Target: a minimum direct gap of 2.543 eV, within 0.100 eV, among 12 crystals that contain magnesium. Each candidate is calculated with r2SCAN in VASP 6.6.1, one after the other. The crystal structures were relaxed beforehand with a different method, LDA.

The mean atomic mass of each candidate is already known and is listed below.

```
candidate           mean atomic mass (u)
MgMoN2 (P6_3/mmc)                   37.1
Mg2ZrSnO6 (P4/mmm)                  35.5
MgZn4PbS6 (R3m)                     57.1
Mg2CdO3 (P-3m1)                     34.8
MgIn2GeO6 (P-6m2)                   42.3
MgTiBi2O6 (R3)                      58.6
MgGeO3 (R-3)                        29.0
MgSn2O4 (Imma)                      46.5
MgGe2O4 (Imma)                      33.4
CaMg3O8 (R-3)                       20.1
MgCdSe2 (R3m)                       73.7
Mg3ZnS4 (P4/mmm)                    33.3
```

The choice of candidate follows a trend from earlier results for crystals that contain magnesium: where the mean atomic mass is higher, the minimum direct gap is mostly smaller. First calculated is Mg2ZrSnO6. Its minimum direct gap comes out as 1.714 eV. Since the value is below the target, a crystal with a lower mean atomic mass is chosen next. This is MgGeO3, at 29.0 u, and it gives 5.114 eV. The last two results define a straight line that meets the target at a mean atomic mass of about 33.9 u. The nearest remaining candidate, MgGe2O4 at 33.4 u, yields 2.558 eV. The result is close enough to the target, and the search stops at this crystal.